Among 15 crystals of space group R-3c, I searched for one whose elastic constant C33 equals 141 GPa to within 8 GPa, using PET-MAD-S 1.6 calculations in UPET, one candidate at a time.

For reference, the candidates and their volume per atom, known from earlier calculations, are:

| candidate | volume per atom (Å³) |
|---|---|
| WSbAs3 | 21.5 |
| TeO3 | 11.6 |
| ScBSe3 | 22.5 |
| Al2S3 | 17.3 |
| Al2Te3 | 27.2 |
| Al2O3 | 8.5 |
| In2O3 | 12.7 |
| Sr3Mo2O9 | 13.2 |
| InWAs3 | 21.9 |
| LuWAs3 | 20.9 |
| VAl5 | 14.9 |
| MgGeO3 | 10.9 |
| Al2Se3 | 20.6 |
| ScBS3 | 19.3 |
| MgSiO3 | 10.5 |

To choose among the candidates, I relied on earlier results for crystals of space group R-3c: in these, the elastic constant C33 is mostly lower where the volume per atom is larger.

Starting with Al2S3, I obtain 191 GPa. Since the result exceeds the target, the next candidate has a larger volume per atom. I took Al2Se3 (20.6 Å³) and obtained 146 GPa. This crystal is therefore the one I was looking for.